# Setting the in-plane stress of AlIn2N3 (P3m1) by varying the biaxial strain in the (0001) plane

We determine the biaxial strain in the (0001) plane at which AlIn2N3 (P3m1) has an in-plane stress of 2.3 GPa. The tolerance is 0.5 GPa. Calculations use PBEsol+D3 as implemented in SIESTA 5.4.2. Calculations are available only at -2, -1, +1 and +2 %.

We begin with -2 %, which gives -5.8 GPa.

The current result is too low. It is known that more stretching needs more tensile stress. This points to +1 %, which yields 2.5 GPa.

With this result inside the tolerance, the search stops.